## Finding the share of Zr replaced by Hf that gives Zr3TiO8 (I-42m) a wanted lattice parameter a

At which share of Zr replaced by Hf does the lattice parameter a of Zr3TiO8 (I-42m) reach 5.067 Å, within 0.003 Å? We answer this with PBE calculations in CP2K. Keep in mind that runs can be done at 0, 33.3, 66.7 and 100 % and nowhere in between.

A first run at 66.7 % gives 5.042 Å.

That is too low, and one run does not show which way to go, so we try 33.3 %. It gives 5.065 Å. That is close enough to the target of 5.067 Å, and we are done after two runs.